# Finding the biaxial strain in the (0001) plane at which CoAg (P3m1) reaches a target density

At which biaxial strain in the (0001) plane the density of CoAg (P3m1) comes to 10.247 g/cm³, within 0.009 g/cm³, is settled here by calculations with PBEsol in Quantum ESPRESSO. Only the settings -1.5, -1, -0.5 and 0 % were available for the runs.

First, 0 % is tried, giving 10.121 g/cm³.

It is known that stretching a crystal usually lowers its density. With the present value too low, the next run therefore uses -1 %, which yields 10.247 g/cm³.

Since this result is close enough to the target of 10.247 g/cm³, the search ends.